Finding the right pressure for a chosen volume per atom in GaAlAs2 (P3m1)

Calculations with PET-OMat-S+D3(BJ), run in UPET 0.3.1, are used here to find the pressure that brings the volume per atom of GaAlAs2 (P3m1) to 22.84 Å³ within 0.10 Å³. Runs are possible at 0, 2, 4 and 8 GPa, and at no other settings.

The search opens at 2 GPa, with a result of 22.24 Å³.

It is well established that pressure lowers the volume per atom. Given that the current value is too low, 0 GPa is the natural next choice, and it yields 22.84 Å³.

That meets the target within the tolerance, so no further runs are needed.